# Search among crystals that contain selenium for a target effective hole mass

The task is to find which of 14 crystals that contain selenium has an effective hole mass of 1.700 mₑ, to within 0.020 mₑ. The effective hole mass is calculated for one candidate at a time with rev-vdW-DF2 in VASP. Earlier calculations give the following values of band gap for the candidates.

```
candidate      structure  band gap (eV)
BiSb5Te3Se4S2         P1          0.405
Hf2Se3S               Pm          0.375
ZnSnSeS              R3m          0.843
HgWSeO6          P-42_1m          2.169
Ge4Sn4Te2Se5S         Pm          0.556
InBi3Se6            R-3m          0.335
ScSb3Te2Se4           Cm          0.500
ZrSn3Se4S4         P-3m1          0.502
Ge3SnSe4              Cm          0.694
In3Se2S               Cm          0.335
Bi2TeSe2            R-3m          0.516
ZnPbSe2               Cm          0.565
Ge2SeS            P2_1/c          0.869
Sc2SeO2           I4/mmm          1.172
```

Past results for crystals that contain selenium suggest that a larger band gap mostly means a larger effective hole mass, and this is used to guide the search.

Starting with Ge4Sn4Te2Se5S, the effective hole mass comes out at 0.404 mₑ. Next comes Sc2SeO2, chosen for its larger band gap of 1.172 eV because the last result was too low, and it yields 0.497 mₑ. The value falls short of the target. We therefore moved to HgWSeO6, whose band gap is larger at 2.169 eV, and obtained 1.689 mₑ. That matches the target of 1.700 mₑ, so this is the crystal being looked for.